**Finding the biaxial strain in the (001) plane that gives Ba2TiPbO6 (Amm2) a target mean nearest-neighbour distance**

Which biaxial strain in the (001) plane gives Ba2TiPbO6 (Amm2) a mean nearest-neighbour distance of 2.1191 Å, to within 0.0008 Å? Runs with LDA+U in the unnamed code settle the question. Only the settings -1.5, 0, +1.5 and +3 % are available for runs.

At 0 %, the first calculation yields 2.1117 Å. So far the result is too low. We know that stretching a crystal usually moves its atoms apart. This tells us which side to search, and the next run uses +3 %, which gives 2.1194 Å. That meets the target within the tolerance. The search ends here, after two runs. If you interpolate between the runs, you get about +2.88 % for exactly 2.1191 Å.